# Finding a given volume per atom among crystals of space group Cm

The task is to find, among 10 crystals of space group Cm, one with a volume per atom of 11.642 Å³, within 0.600 Å³. Candidates are calculated one by one with PET-OMat-S in UPET 0.3.1.

Already known for all candidates is the mean atomic mass, listed here:

```
candidate    mean atomic mass (u)
Al5GaSb4P2                     63
Al3GaSbAs2P                    57
V4AlPd2Bi                      82
Cs4Sb3P3                       99
GaInO3                         47
Ga4Sb4As3P5                    72
ZnCdCo2O4                      45
Hf2Ti2NbN5                     62
Al3Ga2InN6                     35
ZrHfSi8C10                     31
```

Earlier work on crystals of space group Cm links mean atomic mass to volume per atom. A higher mean atomic mass mostly comes with a larger volume per atom. The choice of candidates follows this. First comes V4AlPd2Bi. The calculated volume per atom is 15.707 Å³. Above target. We move to a lower mean atomic mass and calculate Ga4Sb4As3P5, at 72 u. This gives 25.217 Å³. The result for Ga4Sb4As3P5 moved away from the target, against the rule of thumb. So the mean atomic mass is not all that counts. The search continues. Since the result is too high, the next choice is ZnCdCo2O4, with a lower mean atomic mass of 45 u. The calculation gives 13.414 Å³. The result is above the target, so we pick a crystal with a lower mean atomic mass. This is Al3Ga2InN6, with 35 u. It yields 11.830 Å³. Al3Ga2InN6 gives 11.830 Å³ and meets the target. The search needed four runs.